The aim is to find the strain along [11-20] under uniaxial stress at which InSe (R3m) has a density of 5.522 g/cm³ to within 0.005 g/cm³, using PET-MAD-S 1.6+D3(BJ) in UPET 0.3.1. Calculations can only be run at the following settings: -2, -1, 0, +1 and +2 %.

A first calculation at 0 % yields 5.493 g/cm³. Stretching a crystal usually lowers its density, as is well established. With the value too low, the search moves to -2 % and obtains 5.552 g/cm³.

A straight line through the last two runs reaches the target at about -1.0 %. The nearest available setting is -1 %, which gives 5.523 g/cm³. This is close enough to 5.522 g/cm³, and the search ends after three runs.